Which of 12 crystals that contain tin has a volume per atom of 27.195 Å³, within 1.000 Å³? We answer this by calculating the volume per atom of one candidate after another with r2SCAN in VASP.

The candidates and their known mean atomic mass are as follows.

```
candidate	structure	mean atomic mass (u)
ZrHfSn2O6	P4mm	60.31
TiSi2SnO8	Pm	29.23
CdSn2Te2Se	P3m1	114.00
Si2SnC	Pmm2	46.72
Sn3PbSe2S2	P4/mmm	98.17
Rb2SnAs2	Ibam	87.90
CdSnO3	R3m	55.82
GeSnO4	P-42_1m	42.56
SnPb	I-4m2	162.95
HfSi2SnO8	I-4	40.11
SiSn3Pb2	Cm	133.10
Zr3Hf3AlSn	R-3	119.35
```

The choice of candidates follows a trend from earlier results for crystals that contain tin: a higher mean atomic mass mostly comes with a larger volume per atom.

The first candidate is TiSi2SnO8, with a calculated volume per atom of 9.485 Å³. This is below the target, so a crystal with a higher mean atomic mass is next: Sn3PbSe2S2, with 98.17 u. It gives 26.495 Å³. The search is thus complete after two runs, with this crystal as the result.